We search for the share of N replaced by O that brings the density of states near the Fermi level of HfWN2 (P-6m2) to 0.26 states/eV per atom ± 0.01 states/eV per atom, using LAK in VASP. All structures were taken from an earlier relaxation with PBE. No settings other than 0, 5.56, 12.5 and 25 % can be run.

We start at 0 % and obtain 0.15 states/eV per atom.

At the end of the range, the first run fell short of the target. That leaves the settings on one side only. With 12.5 %, the result is 0.26 states/eV per atom. This meets the target within the tolerance, which ends the search.